Runs with PBE in Quantum ESPRESSO are made on 11 crystals that contain gallium, one candidate at a time, to find one with a minimum direct gap of 1.6 eV to within 0.1 eV.

Each candidate's mean atomic mass is already on hand and is given in the table below.

```
candidate,mean atomic mass (u)
ScGaSnO5 (P2/m),39
Sc3GaN4 (P6_3mc),33
Ga2In3N5 (R-3m),55
Al3GaSb2As2 (Amm2),68
Al3GaIn2N6 (P3m1),39
Al3Ga3AsP5 (Pmm2),43
Al4GaP5 (R3m),33
AlGa7As7P (Cm),67
AlGa3Se6 (Cm),71
Al4GaAs5 (R3m),55
Ga2MoO6 (P4_2/mnm),37
```

Earlier results for crystals that contain gallium show that those with a higher mean atomic mass mostly have a smaller minimum direct gap, which guides the choice here. We begin with ScGaSnO5. Its minimum direct gap is calculated as 2.1 eV. Above target, hence a candidate with a higher mean atomic mass: Al4GaAs5, with 55 u, giving 1.1 eV. A straight line through the last two results puts the target at a mean atomic mass of about 47 u. Of those left, Al3Ga3AsP5 (43 u) is nearest, and it gives 1.5 eV. That is the one. Three runs in all.